Matching a wanted Young's modulus among crystals that contain mercury

Using SevenNet-0 in SevenNet, I searched 11 crystals that contain mercury for a Young's modulus of 27.58 GPa, within 0.90 GPa, one calculation at a time. For each candidate, the formation energy is known from earlier calculations. Here are the values.

| candidate | structure | formation energy (eV/atom) |
|---|---|---|
| ZnBeHg2Te4 | Pmm2 | -0.2891 |
| ZnHgSn2O6 | R3 | -1.3078 |
| Zn3CdHgS5 | R3m | -0.6080 |
| Hg5Se2S3 | Cm | -0.1583 |
| MgZnHgTe3 | Cm | -0.5109 |
| Zn2Hg2Te3Se | Pmm2 | -0.3527 |
| Cd7HgSe8 | Cm | -0.5761 |
| Hg5Te3Se2 | Cm | -0.1926 |
| Ag2HgGeSe2S2 | Fmm2 | -0.2198 |
| Cd4Hg4SeS7 | Pm | -0.3867 |
| Cd3Hg3Se2S4 | Cm | -0.3881 |

Among crystals that contain mercury, earlier results suggest that a higher formation energy mostly goes with a lower Young's modulus. That gave me a way to choose.

I started with Zn2Hg2Te3Se, which gives 32.82 GPa. The value is too high, so the next candidate has a higher formation energy: Hg5Te3Se2, at -0.1926 eV/atom, giving 22.43 GPa. Fitting a straight line to the last two results suggests a formation energy of about -0.2720 eV/atom. The nearest remaining candidate, ZnBeHg2Te4 with -0.2891 eV/atom, gives 33.48 GPa. A linear estimate points to a formation energy of roughly -0.2376 eV/atom. Among the remaining crystals, Ag2HgGeSe2S2 is closest at -0.2198 eV/atom, and its result is 27.53 GPa. This crystal fits the target of 27.58 GPa, and I stopped there after four runs.